The aim was to find which of 10 crystals that contain molybdenum had a density of states near the Fermi level of 0.722 states/eV per atom, within 0.010 states/eV per atom. The density of states near the Fermi level was calculated for one candidate at a time with optB88-vdW in Quantum ESPRESSO 7.5. The geometries came from an earlier relaxation with PBEsol.

Known values of the mean atomic mass for the candidates were as follows.

| candidate | mean atomic mass (u) |
|---|---|
| Ru2Mo3N5 (P-6m2) | 56.00 |
| Ti3MoSi4 (Pmmm) | 43.99 |
| Nb2Mo3N5 (P-6m2) | 54.37 |
| W2Mo3N5 (P-6m2) | 72.56 |
| W2Mo5 (C2/m) | 121.06 |
| Ru3Mo3P2 (Pm) | 81.63 |
| RuMo (WC type) | 98.51 |
| NbMo (Cmme) | 94.43 |
| TiMo3N4 (R-3m) | 48.97 |
| Zr2Mo3N5 (P-6m2) | 54.03 |

Among crystals that contain molybdenum, a higher mean atomic mass had mostly gone with a higher density of states near the Fermi level in earlier results. The search used this as a guide, within crystals that contain molybdenum only.

1. First, Zr2Mo3N5 was calculated. Its density of states near the Fermi level came out as 0.429 states/eV per atom.
2. Below target, so the search moved to a higher mean atomic mass: RuMo (98.51 u) gave 0.898 states/eV per atom.
3. The last two results, joined by a straight line, pointed to a mean atomic mass of about 81.82 u. Among the remaining crystals, Ru3Mo3P2 was closest at 81.63 u, giving 0.721 states/eV per atom.

This was the crystal sought, and the search for 0.722 states/eV per atom ended after three runs.